**Log: band gap of Na6AsPO8 (P23) as a function of pressure**

Question for this entry: at which pressure does the band gap of Na6AsPO8 (P23) come to 7.34 eV (within 0.02 eV)? I answer it with mBJ runs in VASP. Geometries: relaxed earlier with r2SCAN, then kept fixed for these calculations. My runs have to be done at one of 0, 2.5, 5 and 7.5 GPa.

At 7.5 GPa the result is 7.47 eV. My starting point was already at the end of the range, and the result there was too high. That leaves only one direction to go, so the next run was 2.5 GPa, which gave 7.27 eV. Drawing a straight line through the last two points puts the target near 4.3 GPa. At 5 GPa, the nearest available, the result is 7.35 eV. Close enough to 7.34 eV. Search done.

I list every run so far below, in the order in which it was made.

```
pressure (GPa),band gap (eV)
7.5,7.47
2.5,7.27
5,7.35
```